Finding the pressure at which ZnSe (zinc blende) reaches a chosen density

For ZnSe (zinc blende), we look for the pressure at which the density comes to 5.02 g/cm³, allowing a deviation of 0.01 g/cm³. Each run uses optB88-vdW in CP2K 2026.2. Calculations are available only at the following settings: 0, 0.5, 1 and 2 GPa.

To start, we try 0.5 GPa, which gives 5.07 g/cm³.

Recall that pressure raises the density. The value so far being too high, the next run takes 0 GPa, and the result is 5.03 g/cm³.

That value lies close enough to the target of 5.02 g/cm³, and the search stops after two runs.